**Which of the crystals that contain nickel has the required mean nearest-neighbour distance**

The task is to find which of 13 crystals that contain nickel has a mean nearest-neighbour distance of 2.0169 Å, within 0.0200 Å. The mean nearest-neighbour distance is computed with optB88-vdW in SIESTA, one candidate at a time.

For each candidate the mean atomic mass is known in advance. The values are as follows.

```
candidate     structure  mean atomic mass (u)
Ni3IrSi3Ge           Pm                    66
Sc2NiSnO6         P-6m2                    36
Ti3Ni3SiGe2         P-6                    55
NiPtGe           Pmn2_1                   109
In3Ni3Sn2          Pmm2                    95
TiZnNi2            Pmmm                    58
In4Ni3Sn           P4mm                    94
Ni2AgSn         Heusler                    86
MnNi3        Cu3Au type                    58
ZrHfNi4Si4         Cmmm                    62
Ni2P2Se3S3           R3                    51
Co4NiSi10          C2/m                    38
In2Ni3Sn2          C2/m                    92
```

Earlier results for crystals that contain nickel show that those with a higher mean atomic mass mostly have a larger mean nearest-neighbour distance. We use this to guide the choice of the next candidate.

1. The calculation for Ni2AgSn, our first candidate, returns 2.6897 Å.
2. Since the value is too high, the next choice is Sc2NiSnO6, whose mean atomic mass of 36 u is lower. It yields 2.0071 Å.

That meets the requirement, and this crystal is the one the search was after. The search took two runs.